At which share of Y replaced by Sc does the Debye temperature of YAg (CsCl type) reach 236.4 K, within 2.0 K? This section answers the question with PET-OMAD-S calculations in UPET. The set of allowed settings is limited to 0, 25, 75 and 100 %.

The search begins with a run at 100 %, which gives 275.4 K. The first run used a setting at one end of the range, and its value came out too high. Only settings on one side remain, so the next run uses 75 %. It gives 258.0 K.

If we draw a straight line through the last two results, it meets the target at roughly 44 %. We use the closest setting, 25 %, and obtain 237.3 K. This is within the tolerance, so the search ends after three runs.